Candidates are calculated one after another until one has an elastic constant C13 of 140.64 GPa, within 3.00 GPa. The pool holds 12 crystals that contain palladium. The method is PBEsol in VASP.

The table below lists one value per candidate. That value is the volume per atom, taken from earlier calculations.

| candidate | structure | volume per atom (Å³) |
|---|---|---|
| PdBi2 | I4/mmm | 24.1 |
| La2Al3Ga3Pd4 | P6/mmm | 18.1 |
| CuPdSn2 | P-3m1 | 19.0 |
| V2Pd | P4/nmm | 13.5 |
| CaPd2P2 | I4/mmm | 16.3 |
| FePd3 | P4/mmm | 13.9 |
| YNbPd | I4mm | 20.0 |
| TiPd | P4/mmm | 14.9 |
| PdPtSn2 | P-3m1 | 19.9 |
| FePd | P4/mmm | 13.1 |
| BePd2 | I4/mmm | 12.1 |
| CaPd2Ge2 | I4/mmm | 18.4 |

This search draws on earlier results for crystals that contain palladium. In those, the elastic constant C13 was mostly lower when the volume per atom was larger. The next candidate is chosen accordingly.

1. The search starts with FePd. The result is 149.71 GPa.
2. The target is lower. Hence FePd3 is tried, whose volume per atom is larger at 13.9 Å³. Its value is 163.12 GPa.
3. The result for FePd3 moved away from the target. This runs against the rule of thumb. So the volume per atom is not all that counts. The search goes on. Since the value is too high, a larger volume per atom is looked for. CaPd2P2 (16.3 Å³) is chosen and gives 105.08 GPa.
4. If the last two results are joined by a straight line, the target corresponds to a volume per atom of roughly 14.8 Å³. Among those not yet calculated, TiPd (14.9 Å³) is nearest, and the result is 139.80 GPa.

The crystal matches the target within the tolerance. No further candidates are needed.